This search concerns Cd2SeS (P3m1): which share of S replaced by Te brings its density to 5.539 g/cm³, within 0.020 g/cm³? Each run is a calculation with PBEsol in VASP 6.6.1. Only the settings 0, 25, 50, 75 and 100 % are available for runs.

A first run is made at 25 %. It gives 5.417 g/cm³. Since the result lies below the target and the direction is not yet known, a second run is made at 75 %, giving 5.656 g/cm³.

By a linear estimate from the last two runs, the target lies near 51 %. The closest available setting, 50 %, gives 5.547 g/cm³. This is within the tolerance, and the search ends here.